We want the biaxial strain in its plane at which ZrTiPtS6 (single layer) has a mean nearest-neighbour distance of 2.4433 Å, to within 0.0005 Å. The runs below use PET-OMat-S in UPET. Only the settings 0, +0.75, +1.5 and +3 % can be used here, so any value in between has to be judged from these runs.

A first calculation at +3 % returns 2.4521 Å.

At this point the result is too high. It is known that stretching a crystal usually moves its atoms apart. Following that, the next run uses +0.75 %, and the value there is 2.4453 Å.

A linear estimate from the last two runs puts the target near +0.09 %. We run at 0 %, the closest available setting, and get 2.4431 Å.

That meets the target within the tolerance, which ends the search after three runs.